Target for this search: a formation energy of -3.3829 eV/atom for Lu3TaO7 (C222_1), within 0.0030 eV/atom, set by choosing the share of Lu replaced by Sc. The runs are done with PBEsol in GPAW. Runs are possible only at the following settings: 0, 33.3, 66.7 and 100 %.

The search begins at 100 %, which gives -3.3356 eV/atom. Starting from an end setting gave a result that is too high. The search therefore proceeds in the one direction left open, to 66.7 %, where the result is -3.3850 eV/atom. With this result inside the tolerance, no further runs are needed. An interpolation between the runs gives about 68.1 % for exactly -3.3829 eV/atom.